Here we search for one setting. What biaxial strain in the (0001) plane brings the density of Hg2TeS (P3m1) to 7.363 g/cm³? We accept any result within 0.020 g/cm³. The runs use SIESTA with AM05. The available settings are -2, -1, 0, +1 and +2 %. No values in between can be computed here.

First try: 0 %. This gives 7.521 g/cm³.

Physics tells us that stretching a crystal usually lowers its density. The value is too high, so we step to +1 %. The result is 7.438 g/cm³.

A linear estimate from the last two runs puts the target near +1.9 %. We take the closest setting we have, +2 %. The result is 7.359 g/cm³.

That is within the tolerance, so the search ends.